Tuning the maximum atomic spin moment of CrAs (Pnma) by biaxial strain in the (100) plane

Question: at which biaxial strain in the (100) plane does the maximum atomic spin moment of CrAs (Pnma) reach 2.26 μB, within 0.01 μB? Answered by calculations with PBE in the unnamed plane-wave code. Runs can be made only at -2.4, -1.6, -0.8 and 0 %.

Starting at 0 %: 2.35 μB.
Since the first run already sat at an end of the range and came out too high, every remaining candidate lies on one side of it. Next: -0.8 %. Result: 2.32 μB.
Estimate (straight line, last two runs): -2.40 %. Available setting closest to it: -2.4 %, with 2.26 μB.
The result lies within the tolerance around the target 2.26 μB. The search stops after three runs.